The task was to find which of 11 germanium-doped crystals has a maximum gap near the Fermi level of 0.586 eV, within 0.080 eV. The maximum gap near the Fermi level was calculated for one candidate at a time with PBEsol in VASP.

The distance to the site's neighbours of each candidate was already known from earlier calculations and is listed below.

\begin{tabular}{lrrr}
\hline
candidate & crystal structure & defect & mean distance to neighbours (Å) \\
\hline
B6P5N & Cm & Ge-doped, cell of 48 atoms & 2.021 \\
AlGaAg2Se4 & I-4 & Ge-doped, cell of 32 atoms & 2.529 \\
SiC & wurtzite & Ge-doped, cell of 36 atoms & 2.185 \\
Na3SbO4 & P-43n & Ge-doped, cell of 32 atoms & 1.774 \\
Al4SbAs2P & P3m1 & Ge-doped, cell of 32 atoms & 2.436 \\
Al2GaN3 & Cm & Ge-doped, cell of 36 atoms & 1.937 \\
Ga2InP3 & P3m1 & Ge-doped, cell of 24 atoms & 2.413 \\
NbFeSb & half-Heusler & Ge-doped, cell of 24 atoms & 2.509 \\
AlGa2InSb3P & Pm & Ge-doped, cell of 32 atoms & 2.661 \\
Al2BAsP2 & I-4m2 & Ge-doped, cell of 30 atoms & 2.495 \\
Al2GaInN4 & Pm & Ge-doped, cell of 32 atoms & 1.887 \\
\hline
\end{tabular}

The candidates were ordered using a trend found in earlier results for germanium-doped crystals: those with a larger distance to the site's neighbours mostly had a smaller maximum gap near the Fermi level.

1. The search started with Ge-doped SiC, which gave 1.508 eV.
2. With the result too high, the search moved to a larger distance to the site's neighbours: Ge-doped Al2BAsP2 (2.495 Å), which gave 0.466 eV.
3. A linear estimate from the last two results placed the target near a distance to the site's neighbours of 2.459 Å. The closest remaining candidate, Ge-doped Al4SbAs2P at 2.436 Å, returned 0.615 eV.

This crystal matched the requirement, and the search ended after three runs.